Which biaxial strain in the (001) plane brings Ba2LaCu3O7 (Pmmm) to the desired volume per atom

Using PBE in VASP, I searched for the biaxial strain in the (001) plane at which the volume per atom of Ba2LaCu3O7 (Pmmm) equals 14.1 Å³, within a tolerance of 0.1 Å³. Runs are possible only at the following settings: -1.5, 0, +1.5 and +3 %.

A first run at +1.5 % gave a value of 14.5 Å³.
It is known that stretching a crystal usually gives it more volume. As the value was too high, the next run used -1.5 %, and the result was 14.1 Å³.
As this is within the tolerance, no further runs were needed. The search took two runs in total.